For InP (zinc blende), runs with PBE in Quantum ESPRESSO were used to locate the thickness of a film with (110) faces that gives a band gap of 0.88 eV ± 0.05 eV. Calculations are available only at the following settings: 4.2, 8.4, 12.6 and 16.9 Å.

A first calculation at 4.2 Å gives 1.82 eV. A value that is too high at the outermost setting leaves only one direction open. This was the outcome of the first run, and the search continued with 12.6 Å, which gave 1.00 eV. Moving further in the same direction, the next run is made at 16.9 Å. It gives 0.88 eV. The result is close enough to 0.88 eV, so no further runs are needed. The search took three runs.